# Selection of crystals of two elements with a given band gap

We search 11 crystals of two elements for a band gap of 6.9 eV, within 0.2 eV, calculating one candidate at a time with PBEsol0 in PySCF. The structures used here had been relaxed with PBEsol in a previous step. Each candidate's mean atomic mass is known beforehand and is given here.

\begin{tabular}{lr}
\hline
candidate & mean atomic mass (u) \\
\hline
LiCl (rock salt) & 21.20 \\
CdSe (wurtzite) & 95.69 \\
SiGe (zinc blende) & 50.36 \\
Ge3Sn (P-4m2) & 84.15 \\
AlN (rock salt) & 20.49 \\
AlSb (zinc blende) & 74.37 \\
SnO2 (I4\_1/amd) & 50.24 \\
AgCl (rock salt) & 71.66 \\
ZnS (zinc blende) & 48.72 \\
ZnTe (zinc blende) & 96.49 \\
BN (wurtzite) & 12.41 \\
\hline
\end{tabular}

Earlier results for crystals of two elements show that those with a higher mean atomic mass mostly have a smaller band gap. This trend guides the choice of candidates.

The first candidate is ZnS, with a band gap of 3.8 eV. The value is too low, so we turn to BN, whose mean atomic mass is lower at 12.41 u. Its result is 7.2 eV. A linear estimate from the last two results places the target near a mean atomic mass of 15.61 u. The closest remaining candidate is AlN, at 20.49 u, with 6.6 eV. The search produced no match. Its rule and the results obtained narrow the required mean atomic mass to between 12.41 u and 20.49 u, and no candidate still untested lies in that range. Of the crystals computed, BN gave the closest value, 7.2 eV.